The question addressed here was at which biaxial strain in its plane the band gap of AlPN2 (single layer) would equal 1.813 eV to within 0.020 eV. It was answered with PBE+D4 calculations in VASP. The grid of settings comprised -0.8, 0, +0.8 and +1.6 % only.

The search began at 0 %, where the value was 1.713 eV. The result fell short of the target. With only one point available, the direction of change was unknown, and a further run at -0.8 % gave 1.826 eV. The target was met at -0.8 %, where the calculation gave 1.826 eV. Interpolation between the runs placed exactly 1.813 eV at about -0.708 %.